We look for the pressure at which HfSn3SeS7 (P3m1) has a band gap of 0.54 eV. A result within 0.02 eV of this counts as a match. All runs use PBE+D3(BJ) in GPAW. We cannot choose any setting we like here. The only ones we can run are 0, 1.5, 3, 4.5 and 6 GPa.

The search starts at 6 GPa, where the result is 0.36 eV.

With 4.5 GPa, the next run gives 0.48 eV. We chose this setting because the first run, made at one end of the range, gave a value that was too low, which leaves only the settings on one side.

We moved in the right direction, but not far enough. So we go on to 3 GPa and get 0.54 eV.

We have reached 0.54 eV within the tolerance, and the search ends here.

Here is a summary of each run in this example, in the same order as they were carried out.

| pressure (GPa) | band gap (eV) |
|---|---|
| 6 | 0.36 |
| 4.5 | 0.48 |
| 3 | 0.54 |